**A crystal with a set effective electron mass, sought among crystals that contain potassium**

Sought: which of 13 crystals that contain potassium has an effective electron mass of 0.69 mₑ, within 0.02 mₑ. The effective electron mass is calculated with SCAN in VASP 6.6.1, one candidate at a time. Relaxation of the structures was done earlier, with r2SCAN, a different method.

Known band gap of the candidates, from previous calculations:

```
candidate   structure  band gap (eV)
KBe2BO3F2         R32          6.897
K4MgAsP           R3m          0.777
K4BeAsP           R3m          1.373
K4ZnAsP           R3m          1.178
K4CdAsP           R3m          1.034
K2SnAs2          Ibam          1.235
KBe2BBr2O3        R32          5.411
K2SnF6          Fm-3m          6.358
KBe2BH2O3         R32          5.217
K2SeBr6         Fm-3m          1.873
KLaHf2O6         Amm2          4.030
K3NaSe2O8       P-3m1          4.509
K2TaSbO6       P4/mmm          1.185
```

Previous results for crystals that contain potassium indicate that a larger band gap mostly comes with a larger effective electron mass. Candidates were chosen with this in mind. K3NaSe2O8 is calculated first. Its effective electron mass comes out as 0.56 mₑ. The result is too low, so a crystal with a larger band gap is taken next: K2SnF6, with 6.358 eV. It gives 0.70 mₑ. With this, a crystal matching the target of 0.69 mₑ is identified. The search ends here.